### Finding the pressure that gives Si3GeO8 (Pmmm) the wanted lattice parameter a

Question: which pressure brings the lattice parameter a of Si3GeO8 (Pmmm) to 2.775 Å, within 0.001 Å? We use rigid-ion Morse calculations in LAMMPS to find out. Pick the setting from this list: 0, 5, 10 and 15 GPa. Other values cannot be run.

At 0 GPa, the first run gives 2.784 Å.

The value so far is too high. Since pressure usually shortens the lattice parameters, we move to 10 GPa. It gives 2.766 Å.

We draw a straight line through the last two results. It meets the target at about 5.0 GPa. We run at 5 GPa, the closest setting we have, and get 2.775 Å.

This is close enough to 2.775 Å. We stop after three runs.